Target formation energy: a search among crystals of space group I-42m that contain sulfur

This memo tracks a search through 11 crystals of space group I-42m that contain sulfur for a formation energy of -0.9580 eV/atom, within 0.0200 eV/atom. Each candidate is run separately with PBE in Quantum ESPRESSO 7.5. The mean atomic mass of each candidate is already known and is listed below.

```
candidate   mean atomic mass (u)
Cu2ZnSnS4                  54.93
Li2TiCu2S4                 35.23
HfAg4S4                    82.02
Mg4TeSe2S                  51.85
NaAg2SbS4                  61.09
HfAu4S4                   121.62
Li2Cu2WS4                  50.34
Li2Cu2SnS4                 43.10
Li2ZnSnS4                  40.78
Li3PS4                     22.50
Zn4TeSe2S                  72.39
```

Among crystals of space group I-42m that contain sulfur, those with a higher mean atomic mass mostly have a higher formation energy as well, judging by earlier results. That shapes which candidate we try.

1. First up is HfAu4S4, with a formation energy of -0.2982 eV/atom.
2. Above target, so on to Cu2ZnSnS4, where the mean atomic mass is lower (54.93 u). It gives -0.4603 eV/atom.
3. Since the value is too high, we try Li3PS4, which has a lower mean atomic mass of 22.50 u. Result: -0.9454 eV/atom.

That matches the target of -0.9580 eV/atom, and the search ends with this crystal.